Target for GaAlN2 (P-4m2): a minimum direct gap of 3.890 eV, within 0.020 eV. I change the biaxial strain in the (001) plane and calculate each setting with G0W0@PBE in VASP. Before these runs, the structures were relaxed with PBE. My runs have to be done at one of -2, -1, 0, +1 and +2 %.

First setting tried: 0 %. Result: 4.086 eV.
Above target. One run is not enough to choose a direction, so next is −1 %, giving 4.160 eV.
Drawing a straight line through the last two points puts the target near +2.6 %. At +2 %, the nearest available, the result is 3.896 eV.
Close enough to 3.890 eV. Search done.